A search over films with (10-10) faces for a given ionisation energy

Among 11 films with (10-10) faces, one is sought with an ionisation energy of 5.02 eV, within 0.10 eV. Since each ionisation energy must be calculated with PBEsol in SIESTA, the candidates are taken one by one. The calculations use structures that had previously been relaxed with PBE. The band gap of each candidate is known from earlier calculations and is listed in the following table.

| candidate | crystal structure | film | band gap (eV) |
|---|---|---|---|
| SiGe(10-10) | R-3m | 5.7 Å, H-capped | 1.583 |
| BN(10-10) | wurtzite | 11.1 Å | 3.748 |
| Sc2AlN3(10-10) | – | 8 Å, Sc at the surface | 0.717 |
| NbGaC2(10-10) | P6_3mc | 8.9 Å | 0.148 |
| ScAl3O6(10-10) | P-3m1 | 5.4 Å | 3.025 |
| ScAlN2(10-10) | R-3m | 3.5 Å | 1.558 |
| Y2Sc4Al3N9(10-10) | – | 8 Å, Y at the surface | 0.405 |
| Mg2CdO3(10-10) | P-3m1 | 5.4 Å | 0.195 |
| Lu2Sc4Al3N9(10-10) | – | 8 Å, Lu at the surface | 0.523 |
| Sn2PbS3(10-10) | P-3m1 | 3.6 Å | 0.464 |
| Rb2SnF6(10-10) | P-3m1 | 21.4 Å | 4.863 |

In earlier results for films with (10-10) faces, the band gap and the ionisation energy mostly rise together: a larger band gap goes with a higher ionisation energy. This is used to select the next candidate.

1. The calculation for Y2Sc4Al3N9(10-10), the first candidate, yields 2.84 eV.
2. The value is below the target, which points to a larger band gap. Accordingly, ScAl3O6(10-10) (band gap 3.025 eV) is calculated and gives 6.55 eV.
3. A linear estimate from the last two results suggests a band gap of about 1.945 eV. The closest remaining candidate is SiGe(10-10), at 1.583 eV, which yields 4.91 eV.

The rule guiding the search and the values computed so far both point to a band gap from 1.583 eV to 3.025 eV. Every candidate not yet tried lies outside this interval. The search therefore ends after three runs, with SiGe(10-10) closest at 4.91 eV.